Lattice parameter c of ScAlO3 (R32) as a function of pressure

For ScAlO3 (R32), the question is which pressure gives a lattice parameter c of 13.709 Å within 0.010 Å. Each run is a MACE-MPA-0 calculation in MACE. The entries for this crystal cover 0, 2, 4 and 8 GPa and no other settings.

The first run, at 0 GPa, gives 13.766 Å. The value so far is too high. Since pressure usually shortens the lattice parameters, the next run uses 4 GPa, which gives 13.646 Å. Drawing a straight line through the last two runs puts the target near 1.9 GPa. The closest available setting is 2 GPa, which gives 13.705 Å. The result lies within the tolerance, and the search stops here.